Searching crystals of space group Pmn2_1 for a target band gap on the k-point mesh

This entry identifies which of 17 crystals of space group Pmn2_1 has a band gap on the k-point mesh of 1.44 eV, within 0.08 eV. It calculates the band gap on the k-point mesh for one candidate at a time with PBE+U in VASP. Zero stands for any gap under 0.1 eV.

Each candidate comes with a known mean atomic mass, given below.

```
candidate,mean atomic mass (u)
CsTi3VO9,33.7
NaV2O5,25.6
Na2FeGeO4,29.8
Li2MnSbO4,31.8
YV2AgO6,39.5
SrHoMn2O6,45.8
CsTaCr3O9,43.8
Rb5FeO4,54.7
RbNbV3O9,33.9
CaYMn2O6,33.5
LiLuCr2O6,38.2
Eu2Ni6PtP4,75.0
CoCu2SiO4,34.8
Mg2Mn2CrO8,26.0
NaNbV3O9,29.5
Li2FeSiO4,20.2
Co3SiO5,31.7
```

Among crystals of space group Pmn2_1, a higher mean atomic mass mostly goes with a smaller band gap on the k-point mesh, according to earlier results. The search uses this to choose candidates.

1. The search starts with Mg2Mn2CrO8, whose band gap on the k-point mesh comes out at 1.29 eV.
2. The result falls short of the target. The search moves to a lower mean atomic mass and takes NaV2O5 (25.6 u), which gives 1.38 eV.

With this match, the search concludes after two runs.